The task is to find the share of Si replaced by V at which the lattice parameter c of MgZnSi2O6 (R3) reaches 13.6948 Å, within 0.0008 Å. This is determined by calculations with PBEsol in the unnamed plane-wave code. Settings other than 0, 7.14, 12.5 and 25 % cannot be run.

The first run, at 0 %, gives 13.6974 Å. Starting from an end setting gave a result that is too high. The search therefore proceeds in the one direction left open, to 7.14 %, where the result is 13.6946 Å. This meets the target of 13.6948 Å within the tolerance, and the search stops here.